Which biaxial strain in the (001) plane gives GaInBi2 (P4/mmm) a volume per atom of 29.542 Å³, within 0.070 Å³? We find out by calculation with PBE in VASP 6.6.1. Runs are available only at 0, +1.5, +3 and +4.5 %.

The first run, at 0 %, gives 28.187 Å³. At this point the value is too low. A known fact helps here: stretching a crystal usually gives it more volume. It points the search toward +3 %. The value for +3 % is 28.996 Å³. A linear estimate from the last two runs points to about +5.0 %. The closest setting we can use is +4.5 %. The result there is 29.508 Å³. That result is close enough to the target of 29.542 Å³. The search stops here.